Using UPET at the PET-MAD-S 1.6 level, we looked for a crystal among 12 crystals of space group P4/nmm whose mean nearest-neighbour distance is 2.6249 Å, within 0.0400 Å, one calculation at a time.

Each candidate's mean atomic mass, already known, is given below.

| candidate | mean atomic mass (u) |
|---|---|
| MgAgP | 54.38 |
| Ge2SeS | 64.07 |
| ZrSiSe | 66.09 |
| Sn2SeS | 87.11 |
| TiSiN2 | 25.99 |
| CaCd3Ge | 89.99 |
| YInPt2As | 133.76 |
| HfTaN2 | 96.86 |
| KMgSb | 61.72 |
| WMoO6 | 46.97 |
| Pb2SeS | 131.36 |
| LaClO | 63.45 |

The choice is guided by earlier results for crystals of space group P4/nmm: in these, a higher mean atomic mass usually comes with a larger mean nearest-neighbour distance.

The search starts with CaCd3Ge, giving 2.8323 Å. The result is above the target, so we moved to ZrSiSe, whose mean atomic mass is lower at 66.09 u. It gives 2.6929 Å. A linear estimate from the last two points suggests a mean atomic mass near 54.43 u. The closest remaining candidate is MgAgP, at 54.38 u, giving 2.6193 Å. So this is the one, and the search is complete after three runs.